Using GPAW with PBE, I looked for the pressure at which the lattice parameter c of MgZn2SnO4 (C2/m) came to 5.89 Å, allowing a deviation of 0.02 Å. Runs were possible at 0, 4, 8 and 12 GPa and at no other settings.

My first run was at 8 GPa. It gave 5.98 Å.

The result so far was too high, and pressure usually shortens the lattice parameters. That pointed to 12 GPa as the next setting, which gave 5.88 Å.

With that run inside the tolerance, the search was complete after two runs.

By interpolation between the runs, the value of exactly 5.89 Å corresponded to roughly 11.60 GPa.